Searching crystals that contain antimony for a crystal with a chosen maximum zone-centre phonon frequency without LO shift

Among 11 crystals that contain antimony, the search looks for one whose maximum zone-centre phonon frequency without LO shift comes to 319.49 cm⁻¹, give or take 20.00 cm⁻¹, calculating candidates one by one with PET-OMat-S in UPET 0.3.1.

What earlier calculations tell us about the mean nearest-neighbour distance of the candidates is summarised in this table.

```
candidate	structure	mean nearest-neighbour distance (Å)
GeSb2Te2S2	I-4m2	2.8111
NiPdBiSb	P3m1	2.6720
AlGa5Sb3As3	R3	2.5489
Al6SbN5	Cm	1.9579
YGaSb2	C222_1	2.8994
Al5Sb4P	R3m	2.5971
MgInSb	half-Heusler	3.0736
Al4Sb3P	Pmm2	2.5471
Zr4Co4Sb3P	P-43m	2.5779
Co2SbP	P-6m2	2.3905
VSbC2	P6_3mc	2.0323
```

For crystals that contain antimony, previous calculations show that those with a larger mean nearest-neighbour distance usually have a lower maximum zone-centre phonon frequency without LO shift, and the search makes use of this trend. For VSbC2, the first crystal tried, the result is 617.42 cm⁻¹. That is too high, so the next candidate should have a larger mean nearest-neighbour distance: Zr4Co4Sb3P, with 2.5779 Å. It gives 263.22 cm⁻¹. On a linear estimate from the last two results, the target lies at a mean nearest-neighbour distance near 2.4912 Å. Al4Sb3P, with 2.5471 Å, is the closest of the remaining crystals and gives 384.90 cm⁻¹. The value lies above the target. A larger mean nearest-neighbour distance is needed, and AlGa5Sb3As3, with 2.5489 Å, gives 333.60 cm⁻¹. That falls inside the tolerance, so this is the crystal the search set out to find.